To find the pressure that brings the mean nearest-neighbour distance of MgZn3S4 (Pm-3m) to 2.4722 Å within 0.0030 Å, runs with LDA in SIESTA 5.4.2 are made at several settings. Runs could be performed at 0, 2.5, 5, 7.5 and 10 GPa and at no other settings.

Starting at 0 GPa, the value obtained is 2.5179 Å. The value so far was too high. Since pressure usually brings the atoms closer together, the next run moved to 5 GPa, which gave 2.4812 Å. The direction was right, the distance not. At 10 GPa, further along, the value is 2.4502 Å. A straight line through the last two runs reaches the target at about 6.5 GPa. The nearest available setting is 7.5 GPa, which gives 2.4647 Å. No setting met the target. The neighbouring settings 5 GPa and 7.5 GPa bracket the target of 2.4722 Å, but neither result falls within the tolerance. The closer of the two is 7.5 GPa, with 2.4647 Å, and a straight line between the two results reaches the target at about 6.4 GPa.